# Finding a crystal with a set change in volume per atom among phosphorus-doped crystals

To find which of 13 phosphorus-doped crystals reaches a change in volume per atom of -1.226 % within 0.200 %, we ran r2SCAN+D3(BJ)-ATM calculations in the unnamed plane-wave code, one candidate at a time.

Earlier calculations had given the distance to the site's neighbours for every candidate, as shown in the following table.

| candidate | crystal structure | defect | mean distance to neighbours (Å) |
|---|---|---|---|
| Ba3SnO | Pm-3m | P-doped, cell of 35 atoms | 3.8016 |
| WMo2Si6 | C222 | P-doped, cell of 36 atoms | 2.6061 |
| LiTaO3 | R3c | P-doped, cell of 40 atoms | 2.4165 |
| BaZrO3 | cubic perovskite | P-doped, cell of 40 atoms | 2.4347 |
| AlN | zinc blende | P-doped, cell of 54 atoms | 2.1641 |
| LaCO | C2/m | P-doped, cell of 24 atoms | 1.6173 |
| ZnGeO3 | R3c | P-doped, cell of 40 atoms | 2.1879 |
| CuBC4N4 | P-43m | P-doped, cell of 40 atoms | 1.5350 |
| NbSiC2 | P6_3mc | P-doped, cell of 32 atoms | 2.3525 |
| WMo3SeS7 | P3m1 | P-doped, cell of 48 atoms | 2.4125 |
| WMo3S8 | Pmm2 | P-doped, cell of 24 atoms | 2.4097 |
| Hf4InN3 | P6_3/mmc | P-doped, cell of 48 atoms | 2.3960 |
| Ba3In2SeO5 | P4/mmm | P-doped, cell of 44 atoms | 3.8570 |

The choice followed earlier results for phosphorus-doped crystals, in which a larger distance to the site's neighbours was mostly accompanied by a smaller change in volume per atom.

1. We started with P-doped NbSiC2, which gave 2.313 %.
2. Too high. The next candidate, P-doped Ba3SnO, had a larger distance to the site's neighbours of 3.8016 Å and came out at -1.548 %.
3. Since the result was too low, we chose P-doped WMo2Si6, with a smaller distance to the site's neighbours (2.6061 Å). Its result was 0.074 %.

The search ended without a match. Based on the results so far and the rule that guided the search, the wanted crystal should have had a distance to the site's neighbours between 2.6061 Å and 3.8016 Å, but none of the untried candidates fell in that range. The closest result was that of P-doped Ba3SnO, at -1.548 %.